Here the search runs over 13 crystals that contain arsenic, seeking an effective hole mass of 0.14 mₑ within 0.01 mₑ. We compute one candidate at a time, with r2SCAN in VASP 6.6.1. For reference, the table below lists the band gap of every candidate, taken from earlier calculations.

```
candidate,structure,band gap (eV)
Sc2AlGa4InAs8,Pm,0.845
ZrCoAs,half-Heusler,1.363
Ga4SbAs2P,P-42m,0.511
In3AsP2,Imm2,0.682
Sr2CaAsBr3,P4/mmm,1.796
AlInAs2,P-4m2,1.197
BaCd2AsP,P4mm,0.667
AlIn5SbAs3P2,P1,0.549
AlBAs2,I2_12_12_1,1.204
Sr3AsBr3,Pm-3m,1.858
Al4As2PN,Cm,0.398
In3As2P,I-4m2,0.371
In3As2P,Imm2,0.370
```

In earlier results for crystals that contain arsenic, candidates with a larger band gap have mostly had a larger effective hole mass, which points the search in a useful direction.

The search begins with Ga4SbAs2P, which gives 0.12 mₑ.

To bring the value up, we pick AlIn5SbAs3P2, whose band gap of 0.549 eV is larger. This yields 0.14 mₑ.

That matches 0.14 mₑ within the tolerance, so this crystal is the one sought, found after two runs.